Target shear modulus 42.1 GPa, tolerance 2.0 GPa, among 12 crystals of three elements. Calculations one candidate at a time, SevenNet-0 in SevenNet. Candidates and their volume per atom from prior calculations:

| candidate | volume per atom (Å³) |
|---|---|
| Al8Cu3Ir (C2) | 15.12 |
| Al6AsP5 (P-4m2) | 21.22 |
| YMn2O4 (C2/c) | 13.45 |
| HfSi5N8 (Pm) | 11.64 |
| GaIn2Sb3 (Imm2) | 34.32 |
| Co2CuRu (Cm) | 11.94 |
| AlIn3O6 (R-3) | 12.11 |
| LiTaO2 (P6_3/mmc) | 9.76 |
| MnCoAs2 (Pmn2_1) | 13.77 |
| Al3CuPt (P3m1) | 15.70 |
| HfTi2C3 (Immm) | 11.07 |
| Co3Ir5Mo8 (Fmm2) | 14.33 |

Earlier results for crystals of three elements show that a larger volume per atom mostly goes with a lower shear modulus. This guides the choice of the next candidate.

The first candidate, LiTaO2, gives 56.3 GPa.

A larger volume per atom should lower the result. Candidate AlIn3O6 (12.11 Å³) gives 59.0 GPa.

Against the rule of thumb, AlIn3O6 lands further from the target. The volume per atom alone does not decide the result. Since the value is above the target, Al3CuPt follows, with its larger volume per atom of 15.70 Å³. It gives 27.4 GPa.

The last two results, joined by a straight line, place the target near a volume per atom of 14.03 Å³. Of the remaining candidates, MnCoAs2 (13.77 Å³) is closest. Result 49.8 GPa.

Linear estimate from the last two results: volume per atom about 14.43 Å³. Closest remaining candidate Co3Ir5Mo8 (14.33 Å³) gives 43.3 GPa.

The target was 42.1 GPa, and this crystal meets it. Search stopped after five runs.